The task is to identify, among 11 crystals that contain zinc, a crystal whose shear modulus equals 95.0 GPa within 3.0 GPa. Calculations are performed with SevenNet-l3i5 in SevenNet for one candidate at a time. The following table lists the mean nearest-neighbour distance of each candidate, as known from earlier calculations.

```
candidate,structure,mean nearest-neighbour distance (Å)
CaZnCd2O4,P3m1,2.14
Sc2ZnPbO6,P-6m2,2.06
MgZn2CdO4,Amm2,2.02
Zn7HgS8,Pm,2.37
ZnCd2HgS4,Amm2,2.47
Mg3ZnO4,R-3m,2.13
ZnAl6SnN8,Pm,1.91
Zn3CdO4,Pm-3m,2.24
Mg2ZnAl2Si3N8,Pm,1.82
Zn7HgSe8,Pm,2.50
ZnCdHgSe3,Imm2,2.60
```

The choice of candidate follows a trend seen in earlier results for crystals that contain zinc: where the mean nearest-neighbour distance is larger, the shear modulus is mostly lower. The first candidate is Zn3CdO4, for which the shear modulus comes out as 54.1 GPa. This is too low, so the next candidate should have a smaller mean nearest-neighbour distance. We choose ZnAl6SnN8, whose mean nearest-neighbour distance is 1.91 Å, and obtain 95.4 GPa. With this value inside the tolerance, the crystal sought has been found, and the search ends after two runs.